This section asks one question. What biaxial strain in the (010) plane gives ZrSnPb2O6 (Pmm2) a minimum direct gap of 1.780 eV, within 0.010 eV? Runs with PBEsol in SIESTA 5.4.2 settle it. Only the settings 0, +1.2, +2.4 and +3.6 % are available for runs.

We start at 0 %. The result is 2.054 eV. The search started from an extreme setting. That run gave a value that was too high. All remaining settings therefore lie on one side. The next choice was +1.2 %, which gave 1.932 eV. The last two runs suggest, on a straight line, about +2.7 %. So the next run is at +2.4 %, the nearest setting. It gives 1.836 eV. A linear estimate from the last two runs points to about +3.1 %. We run the closest setting, +3.6 %, and get 1.776 eV. This is within the tolerance, and the search ends.